# Identifying a crystal with the target defect formation energy among aluminium vacancies

Among 13 aluminium vacancies, we look for one with a defect formation energy of 4.13 eV within 0.50 eV, calculating candidates one at a time with r2SCAN+D3(BJ)-ATM in the unnamed code.

Previously calculated outward shifts of the neighbours of the candidates are given in the table below.

```
candidate	crystal structure	defect	mean outward shift of neighbours (Å)
Al2In2AsP3	Amm2	Al vacancy (next to 2 As and 2 P), cell of 31 atoms	-0.147
ScAl3N4	Pm-3m	Al vacancy, cell of 31 atoms	0.163
ZrAl3	I4/mmm	Al vacancy (site 3 of 3), cell of 39 atoms	-0.009
ScAlN2	C2/m	Al vacancy (site 2 of 2), cell of 23 atoms	0.152
AlP	wurtzite	Al vacancy, cell of 47 atoms	-0.020
AlCu3	Fm-3m	Al vacancy, cell of 31 atoms	-0.127
AlInO3	R3c	Al vacancy, cell of 39 atoms	0.183
YAl2	cubic Laves	Al vacancy, cell of 47 atoms	-0.008
Sc2AlInO6	R3	Al vacancy, cell of 39 atoms	0.255
Al3Ga2InN6	Pm	Al vacancy (site 2 of 3), cell of 23 atoms	0.248
ScAl3O6	R3	Al vacancy (site 2 of 3), cell of 39 atoms	0.167
Al2O3	R3m	Al vacancy (5-fold site), cell of 34 atoms	0.050
AlN	wurtzite	Al vacancy, cell of 35 atoms	0.177
```

Among aluminium vacancies, a larger outward shift of the neighbours has mostly gone with a higher defect formation energy in earlier results. The choice is guided by this. For the first candidate, the Al vacancy in ScAl3N4, the defect formation energy is 7.57 eV. Being too high, the result calls for a smaller outward shift of the neighbours. The Al vacancy in Al2O3, with 0.050 Å, gives 4.09 eV. The search therefore ends here, with this crystal as the one sought.